Effective hole mass across crystals that contain nitrogen and the search for a target value

The question here is which of 9 crystals that contain nitrogen has an effective hole mass of 0.193 mₑ, within 0.040 mₑ. The effective hole mass is calculated with r2SCAN in VASP, one candidate at a time. The structures used here come from an earlier relaxation with rev-vdW-DF2, not with the method used for these values.

From earlier calculations, the band gap of each candidate is already known. Here they are:

| candidate | structure | band gap (eV) |
|---|---|---|
| LaAgNCl | R3m | 1.947 |
| HgAsI2N | Amm2 | 1.360 |
| BN | Fmm2 | 3.910 |
| AlB5P2N4 | P3m1 | 0.896 |
| Al2GaBN4 | Pmm2 | 2.362 |
| Ga2B2AsN3 | P-6m2 | 0.891 |
| Al3Ga5N8 | Pmm2 | 2.304 |
| HgSbI2N | Amm2 | 1.535 |
| Al2B2AsN3 | P-6m2 | 0.819 |

The choice was guided by earlier results for crystals that contain nitrogen, where those with a larger band gap mostly had a larger effective hole mass.

1. The first candidate was BN, with an effective hole mass of 0.932 mₑ.
2. The value is too high, so the next choice was Al3Ga5N8, whose band gap is smaller at 2.304 eV. It came out at 0.452 mₑ.
3. The linear estimate from the last two results is a band gap of about 1.437 eV. The remaining candidate nearest to that is HgAsI2N, at 1.360 eV, and it gave 0.769 mₑ.
4. With HgAsI2N, the result went the wrong way, which shows that the band gap doesn't decide everything. I continued the search. Since the result is above the target, I moved to a smaller band gap and took Al2B2AsN3 (0.819 eV), which gave 0.183 mₑ.

Since that is close enough to 0.193 mₑ, this crystal is the one the search was meant to find, and the search ends after four runs.